Cd4SeS3 (P3m1): minimum optical phonon frequency as a function of pressure

For Cd4SeS3 (P3m1), the pressure was sought at which the minimum optical phonon frequency equalled 25 cm⁻¹ to within 1 cm⁻¹. The minimum optical phonon frequency was calculated with PBE using the unnamed plane-wave code. The calculations were restricted to 0, 2, 4 and 8 GPa, and no other settings were available.

A first calculation was carried out at 2 GPa and gave 28 cm⁻¹.
The value was above the target. To establish the direction of change, a second run was made at 4 GPa, and it gave 25 cm⁻¹.
The value was within the tolerance, so the search concluded after two runs.